## Bi4Sb2Te9 (single layer): reaching a set formation energy by adjusting share of Te replaced by S

The aim of this search is the share of Te replaced by S that brings the formation energy of Bi4Sb2Te9 (single layer) to -0.221 eV/atom within 0.008 eV/atom. All runs use PET-OMAD-S in UPET. Runs are possible only at 0, 33.3, 55.6, 77.8 and 100 %, so the answer has to come from these settings.

At 0 % I get -0.169 eV/atom. Since the first value, taken at one end of the available settings, was too high, the remaining candidates all lie on a single side. Next comes 55.6 %, and it gives -0.225 eV/atom. This meets the target within the tolerance, so I concluded the search after two runs. To reach exactly -0.221 eV/atom, the interpolated setting would be about 51.6 %.